Which pressure gives Ba2TaBiO6 (P4/mmm) the wanted volume per atom

The question was at which pressure the volume per atom of Ba2TaBiO6 (P4/mmm) reached 15.108 Å³, within 0.080 Å³. We answered it with TPSS calculations in VASP. The available settings were 0, 4, 8 and 16 GPa. No others could be used.

A first run at 0 GPa came out at 16.018 Å³. The current value was too high. The next step followed from the fact that pressure lowers the volume per atom. We chose 4 GPa. It gave 15.553 Å³.

We drew a straight line through the last two results. It hit the target near 7.8 GPa. We ran the closest setting, 8 GPa, and got 15.137 Å³. That fell within the tolerance. No further run was needed.